Finding the pressure that gives Ba2LaTaO6 (Pmm2) a chosen mean nearest-neighbour distance

The task is to find the pressure at which Ba2LaTaO6 (Pmm2) has a mean nearest-neighbour distance of 2.131 Å, to within 0.001 Å. The calculations use PBEsol in SIESTA. Only the following settings are available for runs: 0, 2, 4 and 8 GPa.

At 0 GPa, the starting point, the result is 2.137 Å. Here pressure usually brings the atoms closer together. With the value so far too high, that places the next run at 4 GPa, and the result there is 2.126 Å. The linear estimate from the last two runs is about 2.2 GPa. The nearest setting we can use is 2 GPa, and it yields 2.131 Å. Since this is within the tolerance, the search is finished after three runs.